**SiPbC2 (P3m1): determination of the biaxial strain in the (0001) plane required for a specified volume per atom**

We require the biaxial strain in the (0001) plane that brings the volume per atom of SiPbC2 (P3m1) to 14.059 Å³ (tolerance 0.040 Å³). Runs were made with UPET 0.3.1 at the PET-OMat-S level. Runs are limited to -3, -2, -1 and 0 %, and no intermediate settings are available.

At 0 % the result is 14.373 Å³. It is known that stretching a crystal usually gives it more volume. As the present value is too high, the next run uses -2 %, which returns 13.943 Å³. The last two runs, joined by a straight line, point to about -1.5 %. The run at -1 %, the nearest available, gives 14.141 Å³. The search ends without a match. Settings -2 % and -1 % are adjacent and bracket the target of 14.059 Å³, yet both fall outside tolerance. -1 % comes closest with 14.141 Å³, and linear interpolation places the target at roughly -1.4 %.

For reference, all runs are tabulated below in chronological order.

| strain (%) | volume per atom (Å³) |
|---|---|
| 0 | 14.373 |
| -2 | 13.943 |
| -1 | 14.141 |